### Locating the biaxial strain in its plane at which BiSbTe2Se (single layer) reached the desired minimum direct gap

The search concerned BiSbTe2Se (single layer): at which biaxial strain in its plane would its minimum direct gap be 1.12 eV, within 0.02 eV? It was carried out with PBEsol in VASP. Only the settings -3, -1.5, 0, +1.5 and +3 % were open to calculation.

The first run, at 0 %, gave 1.02 eV. The value was too low. Since one run alone did not indicate the direction, a second one followed at -3 %, giving 1.15 eV.

The target lay between the results at -3 % and 0 %, so the next run was made at -1.5 %, between the two. It gave 1.07 eV. Neither of the neighbouring settings -3 % and -1.5 % gave a result within the tolerance, although the target of 1.12 eV lay between them. Of the two, -3 % was closer, with 1.15 eV. By a straight line between the results, the target corresponded to about -2.4 %.